### Choosing the biaxial strain in the (0001) plane to tune the band gap of Sn4SeS7 (P3m1)

Using GPAW 26.7.0 and HSE06@PBE, we sought the biaxial strain in the (0001) plane at which the band gap of Sn4SeS7 (P3m1) comes to 1.610 eV, with a tolerance of 0.010 eV. Structures were relaxed beforehand with PBE+D3(BJ). The calculations are limited to -1.2, 0, +1.2 and +2.4 %.

A first calculation at 0 % yields 1.423 eV.

Since the value is too low and one run leaves the direction open, we test -1.2 % and get 1.314 eV.

From a straight line through the last two runs, the estimate is +2.1 %. The run at +2.4 %, nearest to it, gives 1.604 eV.

The target, 1.610 eV, is met within tolerance, and the search ends.